### Finding a crystal with a wanted formation energy among crystals that contain niobium

Which of 11 crystals that contain niobium has a formation energy of −0.5227 eV/atom, within 0.1000 eV/atom? To find out, I calculated the formation energy of the candidates one at a time with r2SCAN in VASP 6.6.1.

The known values of mean atomic mass for the candidates are these:

```
candidate    structure  mean atomic mass (u)
Nb3Si       Cu3Au type                 76.70
ZrNb3C4           Pmmm                 52.25
TiTa2NbGe4       I-4m2                 99.15
TiNb2MoS8           Pm                 48.84
NbAlO4           I-4m2                 30.65
TiNbC2            Imma                 41.20
NbRh            P4/mmm                 97.91
ScNbSi2O8        I-4m2                 26.84
HfNb5N6          P-6m2                 60.59
HfNbO4            P2_1                 55.90
Nb2CN             P3m1                 52.96
```

In earlier results for crystals that contain niobium, the mean atomic masses and formation energies mostly rise together, a higher mean atomic mass going with a higher formation energy. I used this when choosing among the candidates.

The first candidate was ZrNb3C4, for which the formation energy came out as −0.7982 eV/atom.

As the value was too low, I moved to HfNbO4, whose mean atomic mass of 55.90 u is higher. It gave −3.3137 eV/atom.

Contrary to the rule of thumb, HfNbO4 moved the result away from the target. The mean atomic mass clearly does not decide the matter alone, and the search went on. As the value was too low, I moved to TiTa2NbGe4, whose mean atomic mass of 99.15 u is higher. It gave −0.1536 eV/atom.

Joining the last two results by a straight line suggests a mean atomic mass of about 94.10 u. I took NbRh (97.91 u), the nearest of those left, and obtained −0.4597 eV/atom.

This is the crystal I was looking for, so the search ends here.